For ZrNbSi2O8 (I-4m2), the biaxial strain in the (110) plane is sought at which the volume per atom equals 10.605 Å³, within 0.020 Å³. Calculations with PBEsol, carried out in VASP, provide the answer. Calculations can be performed only at the following settings: -3, -1.5, 0, +1.5 and +3 %.

Starting at 0 %, one obtains 10.731 Å³.

The value obtained so far is too high. Since stretching a crystal usually gives it more volume, the next run is made at −1.5 %, which gives 10.617 Å³. The result is thus close enough to the target, and the search is complete after two runs.